**Which of the crystals that contain oxygen meets a set elastic constant C44**

Which of 13 crystals that contain oxygen has an elastic constant C44 of 231.1 GPa, within 6.0 GPa? To answer this, LDA calculations in SIESTA 5.4.2 were run for one candidate at a time.

The formation energy of each candidate was known from earlier calculations and is listed below.

```json
[
  {"candidate": "Zn3CdO4", "structure": "P-43m", "formation energy (eV/atom)": -1.575},
  {"candidate": "LiTaO2", "structure": "P6_3/mmc", "formation energy (eV/atom)": -2.849},
  {"candidate": "WO2", "structure": "rutile", "formation energy (eV/atom)": -2.342},
  {"candidate": "BaSnSO6", "structure": "F-43m", "formation energy (eV/atom)": -1.699},
  {"candidate": "BaSrNb2O6", "structure": "P4/mmm", "formation energy (eV/atom)": -3.464},
  {"candidate": "SrAgO2", "structure": "P4/mmm", "formation energy (eV/atom)": -1.874},
  {"candidate": "LiCu3O2", "structure": "R-3m", "formation energy (eV/atom)": -0.902},
  {"candidate": "ZnSnO2", "structure": "I4mm", "formation energy (eV/atom)": -1.544},
  {"candidate": "WO3", "structure": "P4/nmm", "formation energy (eV/atom)": -2.540},
  {"candidate": "Mg2ZnCdO4", "structure": "R-3m", "formation energy (eV/atom)": -2.432},
  {"candidate": "CuO", "structure": "P4_2/mmc", "formation energy (eV/atom)": -0.800},
  {"candidate": "BaSiO3", "structure": "cubic perovskite", "formation energy (eV/atom)": -3.067},
  {"candidate": "AlInO3", "structure": "R3m", "formation energy (eV/atom)": -2.778}
]
```

Among crystals that contain oxygen, a higher formation energy had mostly gone with a lower elastic constant C44 in earlier results. The search used this as a guide, within crystals that contain oxygen only.

1. The search began with ZnSnO2, which gave 21.8 GPa.
2. Since the value fell short of the target, BaSiO3 was chosen for its lower formation energy of -3.067 eV/atom. Its result was 232.8 GPa.

This crystal met the target, so the search stopped here.